## Search over pressure for a target lattice parameter a in LaLuRu6Si4 (P6/mmm)

The following runs, performed with r2SCAN in GPAW, seek the pressure that brings the lattice parameter a of LaLuRu6Si4 (P6/mmm) to 5.567 Å, with a tolerance of 0.003 Å. Calculations are available only at the following settings: 0, 1.5, 3 and 4.5 GPa.

The first run, at 0 GPa, gives 5.574 Å.

So far the result is too high. It is known that pressure usually shortens the lattice parameters. The search therefore moves to 1.5 GPa, which yields 5.557 Å.

No available setting meets the tolerance. The target of 5.567 Å lies between the results for the neighbouring settings 0 GPa and 1.5 GPa, but neither is close enough. The closer of the two is 0 GPa, with 5.574 Å. Linear interpolation between the two results reaches the target at about 0.6 GPa.